There are 10 crystals that contain germanium. We need one with a maximum zone-centre phonon frequency without LO shift of 1175.93 cm⁻¹ within 30.00 cm⁻¹. Each candidate is run separately with PET-OMAD-S in UPET 0.3.1.

Candidates and their known mean atomic mass:

| candidate | structure | mean atomic mass (u) |
|---|---|---|
| VW2Si4Ge2 | C2/m | 75 |
| HfSiGeN4 | I2_12_12_1 | 48 |
| Mo2Si3Ge | Amm2 | 58 |
| Ge4Te2SeS | C2/m | 82 |
| TaWSi2Ge2 | Cmmm | 94 |
| CaGaGeH | P3m1 | 46 |
| SrCd2Ge2 | I4/mmm | 92 |
| SrGe2 | CdI2 type | 78 |
| HfPd2PtGe2 | P2/m | 122 |
| Ta2NbGe6 | C222 | 99 |

For crystals that contain germanium, earlier results show a trend: those with a higher mean atomic mass mostly have a lower maximum zone-centre phonon frequency without LO shift. The search uses this.

We start with Ge4Te2SeS. Result: 171.98 cm⁻¹.

Too low, so we look for a lower mean atomic mass. CaGaGeH has 46 u. It gives 1177.51 cm⁻¹.

That matches the target of 1175.93 cm⁻¹. This is the crystal sought.